At which strain along [1-100] under uniaxial stress the phonon-limited electron mobility at 300 K across the stress of AlN (wurtzite) comes to 709 cm²/(V s), within 3 cm²/(V s), is settled here by calculations with PBEsol in Quantum ESPRESSO 7.5. For the mobility, the bands were fitted to HSE06 in VASP, and the electron–phonon couplings come from a GGA in Quantum ESPRESSO. Within this work, runs are possible at -1.2, 0, +1.2 and +2.4 % and at no other settings.

First, -1.2 % is tried, giving 752 cm²/(V s). A value that is too high at an end of the range leaves just one direction to go. So the search moves to +1.2 %. This run gives 708 cm²/(V s). This is within the tolerance, so the search ends here.